CuAu (P4/mmm): the pressure for a given c-axis Drude plasma energy

Wanted is the pressure at which the c-axis Drude plasma energy of CuAu (P4/mmm) comes to 8.615 eV, give or take 0.030 eV. The answer comes from calculations with PBEsol in the unnamed plane-wave code. The available settings are limited to 0, 5, 10 and 20 GPa.

The first run is at 20 GPa and gives 8.865 eV. At the extreme setting of the first run, the value is too high. This leaves settings on one side only. The search moves to 5 GPa. It gives 8.493 eV. The linear estimate from the last two runs is about 9.9 GPa. The next run uses the nearest available setting, 10 GPa, and gives 8.627 eV. This is within the tolerance. The search ends.